**A screen of crystals that contain phosphorus by effective electron mass**

The target is an effective electron mass of 0.28 mₑ, within 0.01 mₑ. There are 13 crystals that contain phosphorus to choose from. Candidates are calculated one by one, using r2SCAN in VASP. The geometries were not relaxed in this step. They had been relaxed with PBEsol before. The table below shows the minimum direct gap for each candidate. These values come from earlier calculations.

```
candidate	minimum direct gap (eV)
In2TlP3 (P3m1)	0.314
AlInP2 (R3m)	2.159
Al6As5P (P3m1)	2.526
GaIn3P4 (R3m)	0.936
AlGaSbP (R3m)	0.859
Ga2In4As3P3 (Cm)	0.661
BaCdPF (P4/nmm)	1.439
Ga5As4P (R3m)	1.150
BPS4 (I-4)	2.702
B2PN (P3m1)	1.084
Ga4InAsP4 (R3m)	1.273
GaInP2 (R3m)	1.125
B2PN (R3m)	1.543
```

For crystals that contain phosphorus, earlier results link two properties. When the minimum direct gap is larger, the effective electron mass is mostly larger. The search follows this trend. The first candidate is Al6As5P. Its effective electron mass comes out at 0.32 mₑ. This lies above the target. A smaller minimum direct gap should help. AlInP2 is taken next, with a minimum direct gap of 2.159 eV. The result is 0.33 mₑ. This step went the wrong way. AlInP2 was chosen for its minimum direct gap, but the result moved away. The minimum direct gap alone does not decide. The search continues. To bring the result down, we take a crystal with a smaller minimum direct gap, namely B2PN (R3m) at 1.543 eV. Its result is 0.40 mₑ. The result for B2PN (R3m) moved away from the target. This goes against the rule of thumb. So the minimum direct gap is not all that counts. The search goes on. Since we are above the target, we move to a smaller minimum direct gap. BaCdPF, at 1.439 eV, gives 0.28 mₑ. The value lies within the tolerance. The crystal we wanted has been found.